Here the share of Ga replaced by Al is varied until the density of Ga2In2Se3S (P3m1) lies within 0.030 g/cm³ of 5.074 g/cm³. Every run uses PBE+D3(BJ) and the unnamed program. Only the settings 0, 25, 50, 75 and 100 % can be computed. Intermediate values are not available.

The first run, at 75 %, gives 4.605 g/cm³. We are below the target, but with only one point we cannot say which way to move. A run at 50 % gives 4.769 g/cm³. A linear estimate from the last two runs puts the target at roughly 4 %. The nearest setting we can use is 0 %, and there the result is 5.071 g/cm³. This meets the target of 5.074 g/cm³ within the tolerance, and the search ends after three runs.